Here is a search problem. For LaN (rock salt), at which share of N replaced by As does the volume per atom come to 26.23 Å³ within 0.50 Å³? The runs use PBEsol in VASP. Only the settings 0, 25, 50, 75 and 100 % are open to us, so we work with these.

At 100 %, the first calculation gives 28.50 Å³.

We began at one end of the range and got a value above the target. The search can only continue in one direction now. Trying 75 % gives 26.26 Å³.

The result falls within the tolerance, so the search is finished after two runs.